Using PBE in the unnamed plane-wave code, we calculate the band gap of one candidate at a time, looking among 9 crystals of space group C2 for one that gives 3.794 eV within 0.100 eV.

Before starting, it helps to list what we already know: the mean atomic mass of every candidate.

| candidate | mean atomic mass (u) |
|---|---|
| Ge2SnO6 | 40.00 |
| Ti2GeO6 | 29.37 |
| Zn2Ge2As3P | 66.47 |
| Ga3In2Sb5 | 104.76 |
| Ta2Si3Ge | 86.46 |
| MgSi2GeO7 | 24.10 |
| Nb4As3P | 78.42 |
| Sc4AlGaN6 | 30.05 |
| Zr2Hf4C5N | 80.87 |

Earlier results tell us something helpful about crystals of space group C2: those with a higher mean atomic mass mostly have a smaller band gap. We let this guide the search. Our first calculation is for Nb4As3P, with a result of 0.000 eV. Since the value falls short, we look for a lower mean atomic mass. MgSi2GeO7 has 24.10 u, and its result is 3.726 eV. This lies within the tolerance, so the search ends with this crystal.